**Finding the biaxial strain in the (001) plane that gives Ba2TiSnO6 (Fm-3m) a set in-plane stress**

We want the biaxial strain in the (001) plane at which the in-plane stress of Ba2TiSnO6 (Fm-3m) reaches -6.498 GPa, within 0.600 GPa. PBE calculations in VASP 6.6.1 answer this. Our data set gives results at -2, -1, +1 and +2 % only.

The first run, at +1 %, gives 2.758 GPa. Physics points the way here: more stretching needs more tensile stress. With the value too high, we pick -1 %. The result is -3.047 GPa.

Fit a straight line to the last two points. It predicts the target at about -2.2 %. At -2 %, the nearest setting, we obtain -6.454 GPa. The result is within the tolerance, so no further run is needed.

Here are all the runs in order.

| strain (%) | in-plane stress (GPa) |
|---|---|
| 1 | 2.758 |
| -1 | -3.047 |
| -2 | -6.454 |